Target mean nearest-neighbour distance for W2Mo2Te5S3 (Pm): search over strain along [100] under uniaxial stress

We search for the strain along [100] under uniaxial stress that brings the mean nearest-neighbour distance of W2Mo2Te5S3 (Pm) to 2.5415 Å, allowing 0.0009 Å, using r2SCAN+D3(BJ) in VASP. We can run the calculation at -1.5, -0.75, 0, +0.75 and +1.5 %, but not at any other setting.

At 0 %, the first result is 2.5335 Å.

The value so far is too low. Since stretching a crystal usually moves its atoms apart, the next run moves to +1.5 %. It gives 2.5411 Å. With this, the target is met and the search is complete.